The pressure at which TiSn3Se2S6 (C2) attains a specified lattice parameter a

The aim is to find the pressure at which TiSn3Se2S6 (C2) attains a lattice parameter a of 12.4673 Å (tolerance 0.0070 Å). Calculations with PBEsol in VASP are used to answer this. The admissible settings are limited to 0, 0.5, 1 and 1.5 GPa.

A first calculation is made at 1 GPa, with the result 12.3736 Å. At this stage the result is too low. It is known that pressure usually shortens the lattice parameters. The search therefore moves to 0.5 GPa, where the value is 12.4183 Å.

On a linear estimate from the last two runs, about -0.05 GPa is required. The run at 0 GPa, closest to this, gives 12.4641 Å. The target is thereby reached within the tolerance, which ends the search after a total of three runs.